### Search among crystals of space group P3m1 for a specified volume per atom

Which of 11 crystals of space group P3m1 has a volume per atom of 23.01 Å³, to within 0.40 Å³? Candidates are calculated one after another with r2SCAN+D3(BJ) in VASP 6.6.1. For all candidates, the mean atomic mass is available in advance, as shown below.

```json
[
  {"candidate": "Al2In2SbN3", "mean atomic mass (u)": 55.92},
  {"candidate": "AlGaAsP", "mean atomic mass (u)": 50.65},
  {"candidate": "GaIn2Se2S2", "mean atomic mass (u)": 74.49},
  {"candidate": "MgZnTe2", "mean atomic mass (u)": 86.22},
  {"candidate": "SbTeI", "mean atomic mass (u)": 125.42},
  {"candidate": "W3SnTe4S4", "mean atomic mass (u)": 109.07},
  {"candidate": "ZrHf4Se8S2", "mean atomic mass (u)": 100.07},
  {"candidate": "HfSn2SeS5", "mean atomic mass (u)": 72.80},
  {"candidate": "In5SbTe7Se2", "mean atomic mass (u)": 116.47},
  {"candidate": "TiMoSe2S2", "mean atomic mass (u)": 60.98},
  {"candidate": "ZrHf2Se3S3", "mean atomic mass (u)": 86.81}
]
```

For crystals of space group P3m1, previous results show a tendency for the volume per atom to be larger where the mean atomic mass is higher. This is used to guide the search.

For the first candidate, GaIn2Se2S2, the calculation yields 25.53 Å³.

That is too high, so the next candidate has a lower mean atomic mass: Al2In2SbN3, at 55.92 u. It gives 16.36 Å³.

Linear estimation from the two latest results points to a mean atomic mass near 69.39 u. The remaining candidate closest to this is HfSn2SeS5 (72.80 u), for which the result is 23.25 Å³.

The result is within the tolerance, and the search ends with this crystal.